Which of 8 crystals of space group P-43m that contain sulfur has a band gap of 0.62 eV, within 0.07 eV? To answer this, PBEsol calculations are run in VASP 6.6.1 on one candidate after another. Earlier calculations give the formation energy for each candidate, as shown in the following table.

| candidate | formation energy (eV/atom) |
|---|---|
| NbAg3S4 | -0.480 |
| TaAu3S4 | -0.356 |
| Cs4SeS4 | -0.737 |
| Cd3HgS4 | -0.506 |
| Be3HgS4 | -0.769 |
| K7LiS4 | -1.039 |
| Rb4SnS4 | -0.966 |
| Cs4MoS4 | -0.900 |

For crystals of space group P-43m that contain sulfur, it is known from earlier results that the formation energy and the band gap mostly move in opposite directions: those with a higher formation energy tend to have a smaller band gap. This served as a guide in choosing.

The search begins with TaAu3S4, for which the calculation gives 0.44 eV. With the result too low, Cd3HgS4 is chosen next for its lower formation energy of -0.506 eV/atom. It gives 0.58 eV. The result agrees with the target of 0.62 eV within the tolerance, and the search among the crystals ends here.